The task is to find, among 9 crystals that contain cadmium, one whose band gap is 3.601 eV, within 0.080 eV. Candidates are calculated one after another with TASK in GPAW 26.7.0. All structures used here come from a prior relaxation with PBEsol. Below, each candidate appears with its mean atomic mass, which is already known.

```
candidate	mean atomic mass (u)
CdHg2PbSe4 (P3m1)	130
Mg3Cd3Sb4 (P-42m)	90
CaCd2P2 (P-3m1)	65
ZnCdSn2O6 (R3)	51
Mg4ZnCdO6 (P-3m1)	31
Mg2Cd2TeSe3 (P3m1)	80
CdO (zinc blende)	64
CaCd2As2 (P-3m1)	83
CaCd2Sb2 (P-3m1)	102
```

For crystals that contain cadmium, earlier results show that the band gap is mostly smaller where the mean atomic mass is higher. We let this guide the search.

We start with CaCd2P2. Its band gap comes out as 1.976 eV. The result is below the target, which points to a crystal with a lower mean atomic mass. For Mg4ZnCdO6, with a mean atomic mass of 31 u, the value obtained is 3.553 eV. The result is close enough to 3.601 eV, so we have found the crystal we were after.